# Screening crystals of three elements for band gap

This section identifies which of 15 crystals of three elements has a band gap of 2.684 eV, within 0.100 eV. The band gap is calculated for one candidate at a time with rSCAN in VASP 6.6.1.

The mean nearest-neighbour distance of every candidate is known from earlier calculations and is given in the following table.

| candidate | mean nearest-neighbour distance (Å) |
|---|---|
| LiHF2 (R-3m) | 1.3494 |
| Al2SbAs (P-4m2) | 2.5364 |
| HfTiO4 (I-4m2) | 1.9811 |
| Al2NiPt (Heusler) | 2.5761 |
| Hf3AlC (Pm-3m) | 2.4020 |
| Sc3PbB (Pm-3m) | 2.5323 |
| Al5CuRu2 (Pmm2) | 2.5693 |
| InAgSe2 (I-42d) | 2.6197 |
| SrSi2Ge2 (P-3m1) | 2.6063 |
| GaAlP2 (P-4m2) | 2.3633 |
| SnSiO4 (C2) | 1.7463 |
| AlGa2N3 (I-4m2) | 1.9184 |
| Al5Ni2Cu (Pm) | 2.4696 |
| HgPbS2 (R-3m) | 2.8375 |
| Fe3Co2Pt (P-3m1) | 2.4533 |

The choice of candidates rests on a trend seen in earlier results for crystals of three elements, where a larger mean nearest-neighbour distance mostly comes with a smaller band gap.

The initial calculation, for Al5Ni2Cu, yields 0.000 eV.

The value lies below the target. The search therefore moves to AlGa2N3, with a smaller mean nearest-neighbour distance of 1.9184 Å, and obtains 2.941 eV.

A linear estimate from the last two results puts the target near a mean nearest-neighbour distance of 1.9666 Å. The nearest remaining candidate is HfTiO4, at 1.9811 Å, which yields 2.652 eV.

This crystal is therefore the one sought, and the search ends.